This section determines the pressure at which the maximum zone-centre phonon frequency without LO shift of Ti (P6/mmm) reaches 227.53 cm⁻¹, within 1.00 cm⁻¹. The question is answered by calculations with PET-OMAD-S in UPET. Results can be obtained at 0, 3, 6 and 12 GPa, and at no other settings.

A first calculation is carried out at 0 GPa and returns 203.98 cm⁻¹. A result below the target at the outermost setting leaves only one direction open for the search. The calculation proceeds to 3 GPa, which gives 210.84 cm⁻¹. The last two runs, joined by a straight line, indicate the target at roughly 10.3 GPa. The closest setting that can be used is 12 GPa, where the result is 227.87 cm⁻¹. The target is thereby reached within the tolerance, and the search closes after three runs.

For reference, the runs are tabulated below in the order of their execution.

| pressure (GPa) | max. phonon at Γ, no LO shift (cm⁻¹) |
|---|---|
| 0 | 203.98 |
| 3 | 210.84 |
| 12 | 227.87 |